Searching crystals of space group P4/mmm that contain carbon for a wanted Fermi velocity

This search goes through 9 crystals of space group P4/mmm that contain carbon to find a Fermi velocity of 7.0 ×10⁵ m/s, within 0.1 ×10⁵ m/s. We calculate the Fermi velocity with r2SCAN in VASP for one crystal at a time. Before these calculations, the crystal structures were relaxed with PBEsol. For every candidate, we already know the mean atomic mass, listed here:

<table>
<tr><th>candidate</th><th>mean atomic mass (u)</th></tr>
<tr><td>TiNbCN</td><td>41.70</td></tr>
<tr><td>NbVC2</td><td>41.97</td></tr>
<tr><td>TiVCN</td><td>31.21</td></tr>
<tr><td>Ti2CN</td><td>30.44</td></tr>
<tr><td>TiVC2</td><td>30.71</td></tr>
<tr><td>TiTaCN</td><td>63.71</td></tr>
<tr><td>TaNbC2</td><td>74.47</td></tr>
<tr><td>HfTaC2</td><td>95.87</td></tr>
<tr><td>TaVC2</td><td>63.98</td></tr>
</table>

To choose among the candidates, the search uses what earlier results show for crystals of space group P4/mmm that contain carbon, namely that a higher mean atomic mass mostly comes with a higher Fermi velocity.

We begin with TiVCN and obtain 5.0 ×10⁵ m/s.

Since the value is too low, we choose TiTaCN, with a higher mean atomic mass of 63.71 u. The calculation gives 8.3 ×10⁵ m/s.

Too high, so we pick a crystal with a lower mean atomic mass, namely NbVC2 at 41.97 u. It yields 5.3 ×10⁵ m/s.

The search ends here without a match. The results so far, together with the rule that guides the search, place the wanted crystal at a mean atomic mass between 41.97 u and 63.71 u, but none of the untried candidates falls in that range. The closest result is that of TiTaCN, at 8.3 ×10⁵ m/s.